We sought the biaxial strain in the (010) plane at which the maximum zone-centre phonon frequency without LO shift of Ga3Sb2P (Imm2) reaches 353.1 cm⁻¹, within 0.8 cm⁻¹, using MACE-MPA-0 calculations in MACE 0.3.16. Only the settings -3.6, -2.4, -1.2 and 0 % are accessible in the present set of runs.

We started at 0 %, which gives 337.4 cm⁻¹.

−1.2 % was tried next, because the first run, made at the end of the range of settings, gave a value that was too low and left candidates on one side only. It gave 343.1 cm⁻¹.

Linear estimation from the last two results places the target near −3.3 %, so we ran −3.6 %, which yields 352.9 cm⁻¹.

This lies within the tolerance, and the search for 353.1 cm⁻¹ ended after three runs.

In the following table, the runs are collected in the order in which they were carried out.

```json
[
  {"strain (%)": 0, "max. phonon at Γ, no LO shift (cm⁻¹)": 337.4},
  {"strain (%)": -1.2, "max. phonon at Γ, no LO shift (cm⁻¹)": 343.1},
  {"strain (%)": -3.6, "max. phonon at Γ, no LO shift (cm⁻¹)": 352.9}
]
```